Adjusting strain along [100] under uniaxial stress to obtain a given uniaxial stress for Hf5TiN6 (P4/mmm)

Aim: the strain along [100] under uniaxial stress that brings the uniaxial stress of Hf5TiN6 (P4/mmm) to −3.940 GPa, within 0.800 GPa. Method: PBEsol in VASP. The set of settings I can compute is fixed to -2, -1, +1 and +2 %, and no other setting can be checked.

The first run, at +2 %, gives 7.295 GPa. So far the value is too high. It is known that more stretching needs more tensile stress. I therefore choose +1 % as the next setting and obtain 3.697 GPa.

The linear estimate from the last two runs is about −1.1 %. The closest setting is −1 %. It gives −3.865 GPa. The result lies within the tolerance. I end the search after three runs.